The question for KSrCO3F (P-6m2) is at which strain along [0001] under uniaxial stress its density reaches 3.03 g/cm³, within 0.01 g/cm³. We are answering it with PBEsol calculations in VASP. We can carry out the calculations at 0, +1.5, +3 and +4.5 %, and at no other settings.

At 0 %, the starting point, the result is 3.06 g/cm³.

So far the result is too high. Since stretching a crystal usually lowers its density, we moved to +3 % next, and that gave 3.00 g/cm³.

Drawing a straight line through the last two results puts the target near +1.5 %. We ran the closest available setting, +1.5 %, and got 3.03 g/cm³.

That is within the tolerance, so the search ends here after three runs.